Finding a target mean nearest-neighbour distance among crystals that contain indium

We look for a crystal with a mean nearest-neighbour distance of 2.8745 Å, within 0.0200 Å. There are 10 crystals that contain indium to choose from. Each candidate is calculated on its own, with PET-OMat-S in UPET. Each candidate has a known mean atomic mass. You find it in the following table.

```
candidate    structure  mean atomic mass (u)
InPdSn            Amm2                 113.3
InCuAu2           Pmmm                 143.1
AlGa2In2As5        R3m                  77.1
NbIn2Ni9        P4/mmm                  70.9
InAgO2        P6_3/mmc                  63.7
MnInPt        P6_3/mmc                 121.6
LiInCdNi         F-43m                  73.2
GaIn5P6             Pm                  69.1
InSn            P4/mmm                 116.8
Al3In2As3P2        R3m                  59.7
```

We use a trend from earlier results. In crystals that contain indium, a higher mean atomic mass usually comes with a larger mean nearest-neighbour distance. We start with Al3In2As3P2. Its mean nearest-neighbour distance comes out as 2.4596 Å. The result is too low, so we go to a higher mean atomic mass. The next candidate is InPdSn (mean atomic mass 113.3 u). We get 2.8807 Å. This is the crystal we were looking for.